**Selecting among films that contain nitrogen by electron affinity**

The question is which of 12 films that contain nitrogen has an electron affinity of 5.688 eV, within 0.100 eV. The electron affinity is calculated for one candidate at a time, with PBE+D3 in CP2K 2026.2. All structures had already been relaxed with PBE. This is a different method from the one used for the values. The band gap of every candidate is known from earlier calculations. It is shown below.

```
candidate        crystal structure                     film  band gap (eV)
Si3N4(0001)                 P6_3/m                    7.3 Å          1.908
Ge3N4(0001)                 P6_3/m                    4.7 Å          0.310
AlGaInN3(11-20)               P3m1                    8.2 Å          0.881
Ge2SnN4(010)                P2_1/m                    6.4 Å          0.555
Ca2NF(11-20)                  R-3m                    7.1 Å          0.988
GaAl3N4(11-20)                P3m1                    6.3 Å          2.493
InN(11-20)                wurtzite                    7.2 Å          0.540
Si2CN4(100)                   Aea2                    8.3 Å          3.609
AlN(110)               zinc blende                    6.2 Å          2.556
Al4InN5(10-10)                   –  14 Å, In at the surface          0.751
In2PN(11-20)                  P3m1                    5.8 Å          0.567
GaInAsN(11-20)                 R3m                    5.6 Å          0.168
```

For films that contain nitrogen, earlier results link band gap and electron affinity. When the band gap is larger, the electron affinity is mostly smaller. This guides the search.

We start with AlGaInN3(11-20). The calculation gives 4.357 eV.

This result is too low. A crystal with a smaller band gap is tried next. That is Ge3N4(0001), with a band gap of 0.310 eV. It gives 5.754 eV.

The result lies within the tolerance. So this is the crystal sought.